Finding the biaxial strain in the (0001) plane that gives Pb2SeS (R-3m) the wanted volume per atom

The question here is what biaxial strain in the (0001) plane brings the volume per atom of Pb2SeS (R-3m) to 29.9 Å³, to within 0.1 Å³. Calculations with rev-vdW-DF2 in CP2K answer it. For this check, the available settings are 0, +1.5, +3 and +4.5 %, so the answer has to come from one of those.

The first calculation, at +1.5 %, gives 29.5 Å³. The value so far is too low. Since stretching a crystal usually gives it more volume, the next run goes to +4.5 %, which gives 30.3 Å³. A straight line through the last two runs reaches the target at about +3.0 %. The nearest available setting is +3 %, which gives 29.9 Å³. That is within the tolerance, so the search stops here.